Searching crystals that contain niobium for a given density

The density is to be 6.442 g/cm³, within 0.200 g/cm³, for one of 13 crystals that contain niobium. Candidates are calculated singly with rVV10, using VASP. The mean atomic mass, already known for each candidate, is listed below.

<table>
<tr><th>candidate</th><th>structure</th><th>mean atomic mass (u)</th></tr>
<tr><td>NbW7</td><td>P-4m2</td><td>172</td></tr>
<tr><td>NbTe</td><td>P-3m1</td><td>110</td></tr>
<tr><td>NbFeTe2Se2</td><td>P-6m2</td><td>94</td></tr>
<tr><td>Ti2TaNbN4</td><td>Pmm2</td><td>53</td></tr>
<tr><td>Nb2WMoSe6S2</td><td>Pmm2</td><td>84</td></tr>
<tr><td>NbSO</td><td>Pm</td><td>47</td></tr>
<tr><td>NbS2</td><td>CdI2 type</td><td>52</td></tr>
<tr><td>ZrNbPb2O6</td><td>P4mm</td><td>69</td></tr>
<tr><td>NbWS4</td><td>P-6m2</td><td>67</td></tr>
<tr><td>NbMo2SnS8</td><td>P-6m2</td><td>55</td></tr>
<tr><td>NbWTe4</td><td>P-6m2</td><td>131</td></tr>
<tr><td>NbWSe4</td><td>P-6m2</td><td>99</td></tr>
<tr><td>Ti2NbSe2S4</td><td>P3m1</td><td>53</td></tr>
</table>

Earlier results for crystals that contain niobium show that those with a higher mean atomic mass mostly have a higher density. This guides the choice.

1. We begin with NbTe, which gives 7.724 g/cm³.
2. Since the value exceeds the target, we choose a lower mean atomic mass: NbFeTe2Se2 (94 u), which gives 6.471 g/cm³.

That is close enough to the target, so this crystal is the answer.